This part concerns SrZrTiPbO6 (P4mm). Using MACE-MPA-0 calculations in MACE 0.3.16, I search for the strain along [001] under uniaxial stress at which its density is 6.259 g/cm³, give or take 0.008 g/cm³. I can only run calculations at the following settings: -3, -1.5, 0, +1.5 and +3 %.

I started at 0 %, which gives 6.346 g/cm³. The value so far was too high. Since stretching a crystal usually lowers its density, I moved to +1.5 %, on the side this points to, and obtained 6.303 g/cm³. On a linear estimate through the last two runs, the target lies at about +3.0 %. I used +3 %, the nearest available, and obtained 6.259 g/cm³. This is within the tolerance, so I stopped the search after three runs.